The goal is to find the pressure at which the band gap of AlN (rock salt) comes to 4.606 eV, give or take 0.010 eV. The tool for this is PBEsol, run in the unnamed code. The calculations could be run only at 0, 1.5, 3 and 6 GPa.

A first run at 0 GPa returns 4.546 eV. The first result, from an end of the range, was too low. All remaining settings lie on one side of it. The next choice is 1.5 GPa. That run returns 4.600 eV. It lies within the tolerance of the target. No further run is needed.